The pressure that gives VB2 (P6/mmm) a chosen elastic constant C12

The question here is at which pressure the elastic constant C12 of VB2 (P6/mmm) reaches 148.08 GPa, within 2.00 GPa. It is answered with PBEsol calculations in Quantum ESPRESSO. For this question the available runs cover 0, 5, 10 and 15 GPa only.

A first calculation at 0 GPa returns 124.56 GPa. The opening run sat at the end of the available range and fell short of the target. Only one direction is left to try, so 10 GPa follows, with a result of 147.00 GPa. This result lies within the tolerance, and the search ends.